The question was at which pressure the change in volume per atom of Re3B (Cmcm) came to −3.4 %, within 0.2 %. This was answered by r2SCAN calculations in VASP 6.6.1. Runs were possible only at 5, 10, 15 and 20 GPa.

Run 1 was made at 20 GPa and gave −4.5 %.

The first run had used a setting at one end of the range, and its result was too low. Only settings on one side were left, so 15 GPa came next. It gave −3.4 %.

This result was close enough to the target of −3.4 %, within the tolerance, and the search was finished.